## Solution: tuning the Fermi velocity of Si2GeC (P-4m2) through the biaxial strain in the (001) plane

The task is to find the biaxial strain in the (001) plane that brings the Fermi velocity of Si2GeC (P-4m2) to 4.95 ×10⁵ m/s within 0.07 ×10⁵ m/s. I use LDA in VASP for each run. Runs are only possible at -2, -1, 0 and +1 %.

Starting at -2 %, I get 6.04 ×10⁵ m/s. Starting from the extreme setting gave a value that is too high, so I move inward to -1 %. The result is 5.35 ×10⁵ m/s. A linear estimate from the last two runs puts the target at about -0.4 %. I use the nearest setting, 0 %, and obtain 4.92 ×10⁵ m/s. This is within the tolerance, so the search ends here after three runs.